Pressure as a control on the volume per atom of CuO (P4_2/mmc)

We search for the pressure that brings the volume per atom of CuO (P4_2/mmc) to 10.6 Å³ within 0.1 Å³, using PBE in Quantum ESPRESSO 7.5. Runs are available at 0, 2, 4, 6 and 8 GPa and at no other setting.

We start at 0 GPa and obtain 11.2 Å³.

It is known that pressure lowers the volume per atom. As the present result is too high, the search continues with 4 GPa and finds 10.9 Å³.

Drawing a straight line through the last two results places the target near 8.0 GPa. We take 8 GPa, the nearest setting we can use, and obtain 10.6 Å³.

The value is close enough to the target, so the search concludes after three runs.